Which of 9 crystals that contain cadmium has an effective hole mass of 0.7 mₑ, within 0.1 mₑ? This was determined by calculating the effective hole mass of one candidate at a time in VASP with PBEsol.

The following table lists the previously calculated minimum direct gap of each candidate.

```
candidate,structure,minimum direct gap (eV)
Zn3CdSeS3,Pm,1.5
Cd2Ge2AsP3,C2,0.5
Cd6Te2SeS3,Pmm2,0.5
MgZrCdGeO6,R3,3.1
HfCd2GeO6,R3,2.1
Mg3CdTe2Se2,Pm,1.1
CdP2,I4_122,1.5
Zn3CdTe4,P-43m,1.0
Cd3PbTe2Se2,Cm,1.2
```

The choice was guided by a trend seen in earlier results for crystals that contain cadmium: a larger minimum direct gap mostly comes with a larger effective hole mass. A first calculation for Cd6Te2SeS3 yields 0.2 mₑ. The value is too low. A candidate with a larger minimum direct gap, Zn3CdTe4 at 1.0 eV, was calculated next and yields 0.2 mₑ. As the result is below the target, CdP2 was chosen next for its larger minimum direct gap (1.5 eV). This gives 0.7 mₑ. The result lies within tolerance, so this is the crystal being searched for.